The target is a density of states near the Fermi level of 0.43 states/eV per atom (within 0.01 states/eV per atom) for ZnAl2GeC (P3m1). Calculations with PBE in GPAW locate the required pressure. Runs are available at 0, 4, 8 and 16 GPa and at no intermediate values.

At 4 GPa, the initial calculation yields 0.38 states/eV per atom. This is too low, and one run does not indicate the direction, so a second run at 16 GPa follows. It gives 0.33 states/eV per atom. Going back the other way to 0 GPa gives 0.43 states/eV per atom. Agreement with the target of 0.43 states/eV per atom is within the tolerance, which concludes the search after three runs.